Step by step: choosing the strain along [0001] under uniaxial stress for a wanted density in MgZnO2 (R-3m)

Here we want to know what strain along [0001] under uniaxial stress brings the density of MgZnO2 (R-3m) to 5.294 g/cm³, within a tolerance of 0.004 g/cm³. Each step is a calculation with PET-OMAD-S using UPET. Keep in mind that runs can only be done at the following settings: -3, -2, -1 and 0 %.

As a first run, we take -3 %. This gives 5.379 g/cm³. So far the value is too high. Since stretching a crystal usually lowers its density, the next setting should lie on the side this points to, so we try -1 %. It gives 5.325 g/cm³. Using a straight line through the two latest results, the estimate is about +0.1 %. The closest setting we can use is 0 %, and it yields 5.296 g/cm³. This result is close enough to the target of 5.294 g/cm³, and the search stops here after three runs.

Here is a summary of all the runs, arranged in the order in which they were performed.

| strain (%) | density (g/cm³) |
|---|---|
| -3 | 5.379 |
| -1 | 5.325 |
| 0 | 5.296 |